### Finding the biaxial strain in the (001) plane that gives B6AsP2N3 (Cm) a chosen density

At what biaxial strain in the (001) plane does the density of B6AsP2N3 (Cm) reach 3.677 g/cm³, to within 0.010 g/cm³? We answer this with calculations using GFN1-xTB in tblite. We can carry out runs at 0, +1, +2 and +3 % and at no other settings.

We begin at 0 % and obtain 3.741 g/cm³.

So far the value is too high. Physics gives a clear hint here: stretching a crystal usually lowers its density. Following that hint, we move to +2 % and obtain 3.611 g/cm³.

Drawing a straight line through the last two results, we expect the target at roughly +1.0 %. We run at +1 %, the closest available setting, and obtain 3.676 g/cm³.

That is close enough to the target of 3.677 g/cm³, so we stop.